Searching crystals of space group C2 for a target band gap

Among 12 crystals of space group C2, we look for a band gap of 4.06 eV within 0.20 eV, computing each candidate with WC in GPAW 26.7.0. The crystal structures stem from an earlier relaxation with r2SCAN. Each candidate comes with a known mean atomic mass, as listed here:

```json
[
  {"candidate": "Li4TiCO6", "mean atomic mass (u)": 15.3},
  {"candidate": "GaWP", "mean atomic mass (u)": 94.8},
  {"candidate": "ZrHfTi2Si4Ge4", "mean atomic mass (u)": 64.0},
  {"candidate": "GeSn3S8", "mean atomic mass (u)": 57.1},
  {"candidate": "LuScSi2O7", "mean atomic mass (u)": 35.3},
  {"candidate": "Zr3Si3N8", "mean atomic mass (u)": 33.6},
  {"candidate": "TaNb3P4", "mean atomic mass (u)": 72.9},
  {"candidate": "ZrTiSi2Ge2", "mean atomic mass (u)": 56.8},
  {"candidate": "AlGaCdTe2S2", "mean atomic mass (u)": 75.5},
  {"candidate": "Si4GeSnO12", "mean atomic mass (u)": 27.5},
  {"candidate": "AlGa3Cd2S8", "mean atomic mass (u)": 51.2},
  {"candidate": "Ti5NbC2N2", "mean atomic mass (u)": 38.4}
]
```

Among crystals of space group C2, a higher mean atomic mass has mostly gone together with a smaller band gap in earlier results, and the search makes use of this.

For ZrTiSi2Ge2, the first candidate, we obtain a band gap of 0.00 eV. The result lies below the target. We move to a lower mean atomic mass and choose Li4TiCO6 (15.3 u), which yields 4.18 eV. The value meets the target of 4.06 eV within the tolerance, so this crystal is the one we want.